### Search over biaxial strain in the (001) plane for a prescribed volume per atom in Al6Ni2PtRh3 (P4mm)

The aim is to find the biaxial strain in the (001) plane at which the volume per atom of Al6Ni2PtRh3 (P4mm) equals 12.75 Å³ to within 0.01 Å³. Calculations were performed with AM05 in VASP. Within this data set, the setting takes the values -2.25, -1.5, -0.75 and 0 % only.

The first run, at 0 %, gives 12.86 Å³. The result is too high. The side of the next step is fixed by the fact that stretching a crystal usually gives it more volume, and the run at -0.75 % gave 12.83 Å³. A straight line through the last two runs reaches the target at about -2.75 %. The nearest available setting is -2.25 %, which gives 12.75 Å³. The result agrees with the target of 12.75 Å³ within the tolerance, so no further runs were made.